At which pressure does the lattice parameter a of WMoO6 (P4mm) come to 5.284 Å, within 0.004 Å? This is determined with PBE in GPAW. The accessible settings are limited to 0, 3, 6 and 9 GPa.

The calculation at 6 GPa comes first and gives 5.275 Å.
The value so far is too low. Since pressure usually shortens the lattice parameters, the next setting is 3 GPa, which gives 5.295 Å.
No setting meets the tolerance. The target 5.284 Å lies between the results for the neighbouring settings 3 GPa and 6 GPa, and neither is close enough. The closest is 6 GPa, with 5.275 Å. Linear interpolation reaches the target at about 4.7 GPa.